### Adjusting share of Si replaced by Ti to reach a target band gap for SiO2 (I-42d)

The aim here is to find the share of Si replaced by Ti for which SiO2 (I-42d) has a band gap of 3.376 eV, to within 0.040 eV. Calculations were carried out with VASP 6.6.1 at the PBEsol level. Runs are available at 0, 25, 50, 75 and 100 % and at no other settings.

The first run, at 50 %, gives 4.094 eV.

As the result lies above the target and one point alone does not show which way to proceed, we tried 0 % next, obtaining 5.779 eV.

A straight line through the last two runs reaches the target at about 71 %. The nearest available setting is 75 %, which gives 3.387 eV.

This meets the target within the tolerance, and the search is therefore complete.